Using PET-MAD-S 1.6 in UPET, I vary the strain along [110] under uniaxial stress until the volume per atom of GaBAs2 (P-4m2) is 17.81 Å³ to within 0.01 Å³. Runs are possible at -3.6, -2.4, -1.2 and 0 % and at no other setting.

The first run, at 0 %, gives 17.91 Å³. So far the result is too high. I know that stretching a crystal usually gives it more volume, so the next setting to try was -2.4 %. It gave 17.71 Å³. A straight line through the last two runs reaches the target at about -1.2 %. The nearest setting available is -1.2 %, which gives 17.81 Å³. Close enough to 17.81 Å³. Search done.